Choice of biaxial strain in the (001) plane for a required band gap in GeSnO4 (P2_1/c)

Task: find the biaxial strain in the (001) plane at which the band gap of GeSnO4 (P2_1/c) reaches 0.703 eV, within 0.006 eV. Calculations use PBE in GPAW. Runs are possible at -0.5, 0, +0.5 and +1 % only.

Run 1 at 0 % gives 0.740 eV.

That is too high. One run does not show which way to go, so a second run is made at +1 %. It gives 0.664 eV.

A linear estimate puts the target near +0.49 %. The run at +0.5 %, the nearest available, gives 0.700 eV.

This is within the tolerance. The search ends after three runs.

Table of all runs, in the order performed:

| strain (%) | band gap (eV) |
|---|---|
| 0 | 0.740 |
| 1 | 0.664 |
| 0.5 | 0.700 |